**A target band gap among crystals that contain bismuth**

Using VASP and mBJ, the band gap of 12 crystals that contain bismuth is calculated one candidate at a time until a value of 1.696 eV within 0.100 eV is found. The geometries used here were obtained from an earlier relaxation with PBE. The table below lists the known mean atomic mass of each candidate.

| candidate | structure | mean atomic mass (u) |
|---|---|---|
| CuBiO2 | P3m1 | 76.1 |
| InBiF4 | P2_1 | 66.6 |
| NaBiTeSe | R3m | 109.6 |
| Bi2SiO5 | Cmc2_1 | 65.8 |
| YAl2BiO6 | I-42m | 44.8 |
| Bi4PIO4 | C2/m | 105.8 |
| CsBiO2 | R-3m | 93.5 |
| TaPb2BiO6 | R-3 | 90.0 |
| TaNbBi2 | Imm2 | 173.0 |
| Cs3KAg2Bi2 | Pm | 133.9 |
| LiHf2BiO6 | P4/mmm | 66.9 |
| RbLi6BiO6 | R-3m | 30.9 |

The choice is guided by earlier results for crystals that contain bismuth, in which a higher mean atomic mass mostly came with a smaller band gap. A value of 3.567 eV is calculated for the first candidate, YAl2BiO6. A higher mean atomic mass is sought because the last value is too high. The candidate Bi4PIO4 (105.8 u) is taken and gives 1.011 eV. From a straight line through the two most recent points, a mean atomic mass of about 89.5 u is expected to meet the target. Among those left, TaPb2BiO6 (90.0 u) is nearest, and its result is 2.795 eV. By linear estimate, the target corresponds to a mean atomic mass of about 99.7 u. The next candidate is therefore CsBiO2, whose mean atomic mass is 93.5 u. It gives 1.628 eV. This is the crystal that was looked for. The search is concluded after four runs.